The task is to find the biaxial strain in the (0001) plane that brings the volume per atom of Mg2ScSe3F (P-6m2) to 18.746 Å³, within 0.080 Å³. Each run is a calculation with WC in SIESTA 5.4.2. Runs are possible at -3, -1.5, 0, +1.5 and +3 %, and at no other setting.

The first run, at -1.5 %, gives 17.970 Å³. The current value is too low. We recall that stretching a crystal usually gives it more volume. This points to +1.5 % as the next setting, and the calculation gives 18.737 Å³. This is within the tolerance. No further run is needed.